Calculations with CHGNet 0.3.0 in the chgnet package determine at which biaxial strain in the (0001) plane the mean nearest-neighbour distance of LaFeO3 (R-3c) reaches 2.073 Å within 0.002 Å. Calculations are available only at -4.5, -3, -1.5 and 0 %.

The calculation at −4.5 % comes first and gives 2.059 Å. Because stretching a crystal usually moves its atoms apart, a value that is too low calls for −1.5 %. This gives 2.087 Å.

A linear estimate from the last two runs puts the target at about −3.0 %. The nearest setting available is −3 %, which gives 2.073 Å. This lies within tolerance, so the search stops after three runs.